**Worked exercise: finding the pressure that gives SrScCu10 (P6/mmm) a chosen lattice parameter c**

We want the pressure at which SrScCu10 (P6/mmm) has a lattice parameter c of 7.973 Å. A deviation of up to 0.010 Å is acceptable. The calculations use CHGNet 0.3.0 in the chgnet package. The calculations are limited to the settings 0, 4, 8 and 16 GPa.

Step 1: run at 0 GPa. The value is 8.071 Å. We have a value that is too high. It is known that pressure usually shortens the lattice parameters. That points the search toward 4 GPa. With 4 GPa we obtain 7.974 Å. The tolerance is met. The search took two runs.